Which of the crystals of space group Fmm2 that contain chlorine has the formation energy we want

We have 10 crystals of space group Fmm2 that contain chlorine and want the one whose formation energy is -1.2309 eV/atom, within 0.0500 eV/atom. Each candidate gets its own r2SCAN calculation in VASP, one after another.

Each candidate's mean nearest-neighbour distance is already known from earlier calculations, and the table below lists them:

```
candidate      mean nearest-neighbour distance (Å)
LuYCl3F3                                    2.3057
Cs2SiCl3F3                                  2.2654
Cs2AgAuBr5Cl                                2.7340
Cs2Pb2Br5Cl                                 3.0675
Cs2PtCl3F3                                  2.3994
Cs2Tl2Br3Cl3                                2.9588
Rb2KAsCl3F3                                 2.4768
K2WBr3Cl3                                   2.6763
Cs2AgAuBr3Cl3                               2.6836
Cs2TeI3Cl3                                  2.9988
```

We lean on earlier results for crystals of space group Fmm2 that contain chlorine here, which show that those with a larger mean nearest-neighbour distance mostly also have a higher formation energy.

The first calculation is for K2WBr3Cl3, and the result is -1.3944 eV/atom. Since that is too low, Cs2AgAuBr5Cl, with a larger mean nearest-neighbour distance of 2.7340 Å, is next. Result: -1.2158 eV/atom. That matches the target of -1.2309 eV/atom, so this is the crystal the search was after.